The question is at which strain along [001] under uniaxial stress the band gap of AlInO3 (Cm) reaches 1.533 eV, within 0.010 eV. I answered it with PW91 calculations in SIESTA 5.4.2. The crystal structures were relaxed beforehand with a different method, PBE. For reference, the setup only allows runs at -2.25, -1.5, -0.75 and 0 %.

I started at 0 % and got 1.511 eV.

Since the first run used an extreme setting and its value was too low, the search can only move one way from there. The next run, with -0.75 %, gave 1.570 eV.

So the search ends without a match. The results for -0.75 % and 0 % bracket 1.533 eV, but both are outside the tolerance. The nearest is 0 % at 1.511 eV, and a linear interpolation suggests the target would be reached at about -0.28 %.